We search 12 crystals that contain nitrogen for a minimum direct gap of 4.927 eV, with a tolerance of 0.100 eV, calculating one candidate at a time with G0W0@PBEsol in VASP. Before these calculations, all structures were relaxed using r2SCAN. The mean atomic mass needs no calculation, as it is known for all candidates. It is shown in the table below.

| candidate | structure | mean atomic mass (u) |
|---|---|---|
| GaN | zinc blende | 41.87 |
| AlN | wurtzite | 20.49 |
| Al5InN6 | P4/mmm | 27.81 |
| AlGa5N6 | R3 | 38.30 |
| YN | rock salt | 51.46 |
| Al5GaN6 | P4/mmm | 24.06 |
| HfSi3Ge2N8 | Cc | 37.15 |
| ZrSi3Ge2N8 | Cc | 30.91 |
| Sc5GaN6 | P-6m2 | 31.55 |
| TiPN3 | Amm2 | 24.17 |
| ZrPN3 | Amm2 | 32.84 |
| GaN | wurtzite | 41.87 |

In earlier results for crystals that contain nitrogen, crystals with a higher mean atomic mass have usually had a smaller minimum direct gap. The search makes use of this trend. The first candidate is YN, whose minimum direct gap comes out at 1.154 eV. This is too low, so the next candidate should have a lower mean atomic mass: Al5InN6, with 27.81 u. It gives 4.928 eV. That matches the target of 4.927 eV within the tolerance, and the search is complete after two runs.